Search over 10 films that contain cadmium for an ionisation energy of 5.968 eV, within 0.050 eV. Method: PBE+D3(BJ). Program: GPAW. One candidate per run. The crystal structures come from an earlier relaxation with PBEsol.

Earlier calculations give the band gap of each candidate:

| candidate | crystal structure | film | band gap (eV) |
|---|---|---|---|
| CdSiP2(11-20) | R3m | 7.8 Å | 0.5 |
| Zn2CdSe2S(11-20) | P3m1 | 10.1 Å | 1.7 |
| Cd2SeS(11-20) | P3m1 | 6.3 Å | 2.0 |
| Cd2AsCl(11-20) | R3m | 4.4 Å | 1.9 |
| Mg4CdO5(10-10) | – | 14 Å, Cd at the surface | 1.5 |
| Cd2AsBr(11-20) | P3m1 | 8.3 Å | 0.4 |
| BeCdSeS(11-20) | R3m | 7.7 Å | 2.4 |
| Na2CdSnS4(001) | I-42m | 16.4 Å | 0.6 |
| MgZn2CdS4(11-20) | P3m1 | 3.9 Å | 3.1 |
| CdSnBiSb(11-20) | R3m | 4.7 Å | 0.6 |

Trend for films that contain cadmium: larger band gap, mostly higher ionisation energy. Used to guide the search. First candidate: Cd2AsBr(11-20), with 4.850 eV. Too low. Next is a crystal with a larger band gap, Cd2AsCl(11-20) at 1.9 eV. Result: 5.540 eV. The last two results, joined by a straight line, point to a band gap of about 2.8 eV. MgZn2CdS4(11-20), at 3.1 eV, is the closest left. It gives 6.330 eV. Linear estimate: a band gap of about 2.6 eV. Nearest remaining candidate: BeCdSeS(11-20), with 2.4 eV. Result: 6.052 eV. By a straight line through the two latest results, the target lies near a band gap of 2.2 eV. Cd2SeS(11-20) is closest among the rest, at 2.0 eV, and gives 5.945 eV. This is the crystal searched for. The search ends.